The aim is to find, among 13 crystals that contain oxygen, a crystal whose minimum direct gap is 1.8 eV to within 0.2 eV. Candidates were calculated one after another using PBE+D3(BJ) in Quantum ESPRESSO 7.5. Structural relaxation was carried out beforehand with PBE, and the resulting structures were used without further change. For every candidate, the mean atomic mass is known beforehand and given below.

```
candidate                  mean atomic mass (u)
Bi4PIO4 (C2/m)                           105.78
Li3NO4 (Pnma)                             12.35
AgNO3 (R3m)                               33.97
MgCdC2O6 (R-3)                            25.67
CaAs2O6 (P-31m)                           31.77
SrSnO3 (Pnma)                             50.87
AlIn3O6 (R3)                              46.74
GaInCdO4 (R3m)                            51.56
SnSiO4 (Cc)                               35.13
AuSn2PO6 (Pmm2)                           56.14
SiO2 (P3_221)                             20.03
SiPbO3 (cubic perovskite)                 56.66
KNO3 (R3m)                                20.22
```

The selection is guided by earlier results for crystals that contain oxygen: in these, a higher mean atomic mass mostly goes with a smaller minimum direct gap.

For AuSn2PO6, the first candidate, the calculated minimum direct gap is 0.6 eV. The next candidate is SnSiO4, selected for its lower mean atomic mass of 35.13 u, since the previous value was too low. Its result is 2.9 eV. Linear estimate from the last two results: a mean atomic mass of about 45.18 u. The closest remaining candidate is AlIn3O6, at 46.74 u. It gives 1.7 eV. Since the value is within the tolerance, this crystal is identified as the one sought, and no further candidates need to be examined.